# Finding the biaxial strain in the (001) plane that gives TiSi2C3 (I-4m2) the wanted density

To find out at which biaxial strain in the (001) plane the density of TiSi2C3 (I-4m2) equals 3.384 g/cm³ within 0.005 g/cm³, a series of PBE runs was made in GPAW. The available runs cover 0, +1, +2 and +3 %, and nothing in between or beyond.

At +1 %, the first result is 3.344 g/cm³. So far the result is too low. We know that stretching a crystal usually lowers its density, so the search moves to 0 %. That run gives 3.383 g/cm³. That result is within the tolerance, which ends the search.